Here we ask which of 11 crystals of space group P-62m that contain antimony comes within 0.0400 eV/atom of a formation energy of -0.9805 eV/atom. Calculations with MACE-MPA-0 in MACE are run for one candidate after another. Earlier calculations provide the volume per atom of every candidate, as listed here.

```
candidate    volume per atom (Å³)
LaRhSb                      23.29
Zr6ZnSb2                    21.76
Al6Sb5As                    22.67
Zr6InCoSb                   21.35
Sc6FeSb2                    22.04
FePtSb                      17.14
Mn3Co3Sb2As                 14.72
Li18SbAs5                   16.87
Hf3Sb2S3                    22.46
Hf6FeSb2                    20.51
FeNiSb                      15.25
```

We can use what earlier results tell us about crystals of space group P-62m that contain antimony. In these, the ones with a larger volume per atom mostly have a lower formation energy, and this steers the search.

We begin with Li18SbAs5, which gives -0.6885 eV/atom. The result is above the target. We therefore move to a larger volume per atom and try Hf6FeSb2 (20.51 Å³), which gives -0.4457 eV/atom. With Hf6FeSb2 we ended up further from the target, contrary to the rule of thumb. Clearly volume per atom does not decide everything, and we continue. We are too high, which points to a crystal with a larger volume per atom. With 23.29 Å³, LaRhSb fits, and it gives -0.9709 eV/atom. This crystal matches the target of -0.9805 eV/atom, so the search ends after three runs.